## Screening crystals that contain cadmium for a chosen minimum direct gap

I looked among 12 crystals that contain cadmium for a minimum direct gap of 1.302 eV, within 0.070 eV. The minimum direct gap was calculated for one candidate after another, with PBEsol in CP2K. For each candidate, the formation energy is already known from earlier calculations. I collect these values in the following table.

```json
[
  {"candidate": "Sc2CdO4", "structure": "R3m", "formation energy (eV/atom)": -2.826},
  {"candidate": "Mg2ZnCdS4", "structure": "P4mm", "formation energy (eV/atom)": -0.976},
  {"candidate": "Ba2CdHgTe4", "structure": "Pmn2_1", "formation energy (eV/atom)": -1.041},
  {"candidate": "Mg4CdS5", "structure": "P3m1", "formation energy (eV/atom)": -1.221},
  {"candidate": "ZnCd3Te2Se2", "structure": "Pm", "formation energy (eV/atom)": -0.452},
  {"candidate": "Cd2Pb3Te2S3", "structure": "R3m", "formation energy (eV/atom)": -0.436},
  {"candidate": "Ga2CdO4", "structure": "R3m", "formation energy (eV/atom)": -1.623},
  {"candidate": "ZnCdSi2S6", "structure": "R3", "formation energy (eV/atom)": -0.616},
  {"candidate": "Cd5Se2S3", "structure": "R3m", "formation energy (eV/atom)": -0.629},
  {"candidate": "Cd5TeSe4", "structure": "I-4m2", "formation energy (eV/atom)": -0.489},
  {"candidate": "CdZnS2", "structure": "R3m", "formation energy (eV/atom)": -0.717},
  {"candidate": "Mg2ZnCdO4", "structure": "P4mm", "formation energy (eV/atom)": -1.906}
]
```

For crystals that contain cadmium, earlier results indicate that a higher formation energy mostly goes with a smaller value of minimum direct gap, and I chose the candidates with this in mind. I started with Cd2Pb3Te2S3, which gives 0.755 eV. The result lies below the target, so the next candidate was Ba2CdHgTe4, with a lower formation energy of -1.041 eV/atom. Its result is 0.883 eV. Since the result is too low, the next candidate has a lower formation energy. I chose Ga2CdO4 (-1.623 eV/atom), which gives 1.322 eV. This is the crystal sought, with a value that matches 1.302 eV within the tolerance.